Which of 10 crystals that contain nickel has a formation energy of −0.14 eV/atom, within 0.01 eV/atom? The formation energy is calculated with vdW-DF-cx in SIESTA 5.4.2, one candidate at a time.

Known from earlier calculations, the mean nearest-neighbour distance of each candidate is given in the following table.

```
candidate  structure  mean nearest-neighbour distance (Å)
ZnNi            R-3m                               2.5119
NiPt          P4/mmm                               2.6149
Ni3Cu3Sn2       Amm2                               2.5436
Fe2NiPt         Pmmm                               2.4957
Li2InNi        F-43m                               2.6844
NiCl2      CdI2 type                               2.3771
NiPdGe2       P2_1/m                               2.4126
Al3In3Ni2       P2/m                               2.6255
Zn2NiCu         Pmmm                               2.5107
Ni2CuSn         Pmm2                               2.5761
```

To pick the next candidate, we use a trend seen in earlier results for crystals that contain nickel: a larger mean nearest-neighbour distance mostly comes with a higher formation energy. We start with NiCl2. Its formation energy comes out as −0.85 eV/atom. Since the result is too low, we pick a crystal with a larger mean nearest-neighbour distance, namely Al3In3Ni2 (2.6255 Å), and get 0.05 eV/atom. Next, a linear estimate from the last two results gives a mean nearest-neighbour distance of about 2.5731 Å, so Ni2CuSn (2.5761 Å) is calculated. It gives −0.09 eV/atom. Drawing a straight line through the last two results gives a mean nearest-neighbour distance of about 2.5585 Å. The closest remaining candidate is Ni3Cu3Sn2, at 2.5436 Å, which gives −0.06 eV/atom. Moving to Ni3Cu3Sn2 took the value away from the target. Since mean nearest-neighbour distance does not tell the whole story, the search continues. With the value above the target, ZnNi is chosen for its smaller mean nearest-neighbour distance of 2.5119 Å. It yields −0.14 eV/atom. Since the result lies within the tolerance, the search is over and this crystal is the one sought.